At which biaxial strain in the (001) plane does Hf2Ti5N7 (Immm) attain a density of 8.40 g/cm³, within a tolerance of 0.02 g/cm³? Calculations with PBEsol in VASP are used to answer this. The set of admissible settings is restricted to -3.6, -2.4, -1.2 and 0 %.

The search begins at 0 %, where the result is 8.28 g/cm³. At this stage the result is too low. It is known that stretching a crystal usually lowers its density. The search therefore moves to -2.4 %, where the calculated value is 8.55 g/cm³.

The straight line through the two latest results crosses the target at about -1.1 %. Accordingly, the next run is made at -1.2 %, the closest available setting. It gives 8.41 g/cm³. This value agrees with the target of 8.40 g/cm³ within the tolerance, so no further run is required.

The following table records every run described above, in the order of execution.

| strain (%) | density (g/cm³) |
|---|---|
| 0 | 8.28 |
| -2.4 | 8.55 |
| -1.2 | 8.41 |